Out of 10 crystals of space group Pmmm, we want the one with a longitudinal speed of sound of 6.150 km/s, give or take 0.200 km/s. Each candidate gets its own PBEsol run in GPAW. What we know going in is the mean atomic mass of every candidate:

```
candidate  mean atomic mass (u)
AlCuIr                    94.25
CsGeI2Cl                  98.96
Ti2ZnSi                   47.30
TaCoRhRu                 110.97
HfTa3C4                   96.17
TiTaW2                   149.12
CsSnI2Cl                 108.17
AlCu2Au                   87.76
CsPbI2Cl                 125.87
ZrTiSi2                   48.82
```

Here is a useful trend. Among crystals of space group Pmmm, when the mean atomic mass is higher, the longitudinal speed of sound is mostly lower. Earlier results show this. We follow it.

The first run is CsSnI2Cl, and it gives 2.544 km/s. The value is too low, so we move to a lower mean atomic mass. We take Ti2ZnSi (47.30 u) and get 6.392 km/s. The straight line through the last two results hits the target near 51.13 u in mean atomic mass. Of the crystals left, ZrTiSi2 is nearest, with 48.82 u. It comes out at 6.274 km/s. That matches 6.150 km/s. This is the one. It took three runs.